**Which share of N replaced by O brings the lattice parameter c of Zr4NbN5 (C2/m) to its target value**

At what share of N replaced by O does the lattice parameter c of Zr4NbN5 (C2/m) come to 7.919 Å, within 0.002 Å? To answer this, we ran calculations with PBE in VASP 6.6.1 at a sequence of settings. The calculations could only be carried out at 0, 6.67, 10 and 20 %, so the answer has to be read from these settings.

The search opened with a run at 20 %, which gave 7.930 Å. After the first run, made at an extreme of the range, came out too high, the direction of the search was fixed, and the following run at 10 % produced 7.918 Å. The result matches the target of 7.919 Å within the tolerance, and with two runs made the search was finished. The runs suggest, by interpolation, that the precise value of 7.919 Å would be obtained at around 10.83 %.